### A search over crystals with the zinc-blende structure for a given band gap

The task is to find, among 11 crystals with the zinc-blende structure, a crystal with a band gap of 0.5 eV, within 0.1 eV. Candidates are calculated one after another with mBJ in VASP. All structures were first relaxed with PBE, and the calculations were then performed on them. Each candidate's mean atomic mass is available beforehand and is shown in the table.

```
candidate,mean atomic mass (u)
AlN,20
AlP,29
TiC,30
AlAs,51
BP,21
InAs,95
AlSb,74
HgTe,164
GaSb,96
InP,73
PbTe,167
```

Earlier results for crystals with the zinc-blende structure show that those with a higher mean atomic mass mostly have a smaller band gap. This guides the choice of the next candidate.

The calculation for AlSb, the first candidate, yields 1.8 eV. Too high. We move to a higher mean atomic mass and take GaSb, whose mean atomic mass is 96 u. The result is 0.5 eV. The result falls within the tolerance, and the search among the crystals stops here after two runs.